The effective electron mass of WMoO6 (single layer) should come to 0.52 mₑ, within 0.01 mₑ. The biaxial strain in its plane that achieves this is sought with LDA+SOC in GPAW 26.7.0. Before these calculations, all structures had been relaxed with HSE06. Runs are possible only at -0.8, 0, +0.8 and +1.6 %.

Starting at 0 % yields 0.58 mₑ. Above target. A second run at +1.6 % is needed to see the direction, and it gives 0.71 mₑ.

By a linear estimate, the target lies near -0.74 %. The next run uses the nearest setting, -0.8 %, and returns 0.52 mₑ. Close enough to 0.52 mₑ. The search stops after three runs.